## Matching a required change in volume per atom within chlorine-doped crystals

This section searches 15 chlorine-doped crystals for a change in volume per atom of 0.9 % ± 0.2 %. Calculations use LDA in VASP, one candidate at a time.

Table: distance to the site's neighbours per candidate, from earlier calculations.

| candidate | crystal structure | defect | mean distance to neighbours (Å) |
|---|---|---|---|
| PdTeSe | P3m1 | Cl-doped, cell of 27 atoms | 2.588 |
| Zn4SeS3 | P3m1 | Cl-doped, cell of 32 atoms | 2.517 |
| WMo3N4 | P-6m2 | Cl-doped, cell of 32 atoms | 2.306 |
| NbCrAlC | P6_3mc | Cl-doped, cell of 32 atoms | 2.319 |
| Si2N2O | Cmc2_1 | Cl-doped, cell of 30 atoms | 2.205 |
| MgZnCd4Se6 | Pm | Cl-doped, cell of 24 atoms | 2.697 |
| Ba2SrSn3O9 | P-3m1 | Cl-doped, cell of 30 atoms | 2.510 |
| Na2SiO3 | Cmc2_1 | Cl-doped, cell of 36 atoms | 2.264 |
| La3YO6 | P3m1 | Cl-doped, cell of 30 atoms | 2.887 |
| Pb4Te2SeS | R3m | Cl-doped, cell of 32 atoms | 3.081 |
| Zn2CdSe3 | P3m1 | Cl-doped, cell of 24 atoms | 2.616 |
| SbPO5 | C2/c | Cl-doped, cell of 28 atoms | 2.018 |
| Y4P2S3 | P-6m2 | Cl-doped, cell of 27 atoms | 2.668 |
| Sn4SeS7 | R3m | Cl-doped, cell of 24 atoms | 2.739 |
| FeH2SO5 | C2/c | Cl-doped, cell of 36 atoms | 1.699 |

Among chlorine-doped crystals, a larger distance to the site's neighbours has mostly gone with a smaller change in volume per atom in earlier results, and the search uses this. The first candidate is Cl-doped Si2N2O. Its change in volume per atom is 3.7 %. The value is too high. Cl-doped Zn2CdSe3, whose distance to the site's neighbours is larger at 2.616 Å, is calculated next and gives 0.9 %. Search complete: this crystal meets 0.9 %.